At which biaxial strain in the (001) plane does Si4GeSnC4 (Imm2) attain a mean nearest-neighbour distance of 2.0033 Å, within 0.0020 Å? PBE calculations in VASP address this. Runs are available at -1, 0, +1 and +2 % and at no intermediate values.

We start at 0 % and obtain 1.9906 Å.

Because stretching a crystal usually moves its atoms apart, a result that is too low points to +2 % as the next setting. This run gives 2.0088 Å.

A straight line through the last two runs reaches the target near +1.4 %. The nearest available setting, +1 %, gives 1.9997 Å.

No setting meets the tolerance. The target of 2.0033 Å lies between the results for the neighbouring settings +1 % and +2 %, yet neither is close enough. The closest is +1 %, with 1.9997 Å. A straight line between the two results reaches the target at about +1.4 %.